Setting the biaxial strain in the (001) plane to get the target volume per atom for CdO (rock salt)

My goal was a volume per atom of 13.36 Å³ for CdO (rock salt), within 0.03 Å³, by adjusting the biaxial strain in the (001) plane. I did the calculations in VASP at the revTPSS level. The settings available to me are -2, -1, 0, +1 and +2 %, and nothing in between.

My first run, at 0 %, gave 13.23 Å³. The value so far was too low. Since stretching a crystal usually gives it more volume, I knew which side to go to, and the next run at +2 % gave 13.52 Å³. A linear estimate from the two latest runs gives about +0.9 %. The nearest available setting is +1 %, and there the result was 13.37 Å³. That falls within the tolerance, so I did not need further runs. It took three runs in all.